The aim is to find the biaxial strain in the (001) plane at which HfCoIr2Si4 (Pm) attains a volume per atom of 14.098 Å³ (tolerance 0.040 Å³). Calculations with PET-MAD-S 1.6 in UPET are used to answer this. Calculations are available only at the following settings: -3, -1.5, 0, +1.5 and +3 %.

The run at 0 % returns 14.322 Å³.

At this stage the result is too high. It is known that stretching a crystal usually gives it more volume. The search therefore moves to -1.5 %, where the value is 14.106 Å³. This meets the target within the tolerance. The search concludes after two runs.